Target: a minimum direct gap of 5.684 eV (within 0.030 eV) for Si3GeO8 (Immm). The biaxial strain in the (001) plane is varied and each setting is calculated with HSE06@PBE in GPAW 26.7.0. Before these calculations, all structures had been relaxed with PBEsol. The answer is limited to the computed settings, which are 0, +0.75, +1.5 and +2.25 %.

First run: +1.5 %, giving 5.528 eV.

Below target, direction unknown: a run at +0.75 % gives 5.702 eV.

The result lies within the tolerance, and the search stops here.

The runs, interpolated, place exactly 5.684 eV near +0.828 %.